## Finding the right pressure for a chosen volume per atom in TiWN2 (R-3m)

The goal is a volume per atom of 9.82 Å³ for TiWN2 (R-3m), give or take 0.01 Å³. The question is what pressure gets there. We use PBE calculations in VASP to find out. Runs were possible at a fixed set of settings only. These were 0, 1.5, 3 and 4.5 GPa.

A first calculation at 0 GPa gives 9.91 Å³.
The current value is too high. Here the physics helps, since pressure lowers the volume per atom. The next setting is therefore 3 GPa. It gives 9.82 Å³.
That is within the tolerance, and the search ends.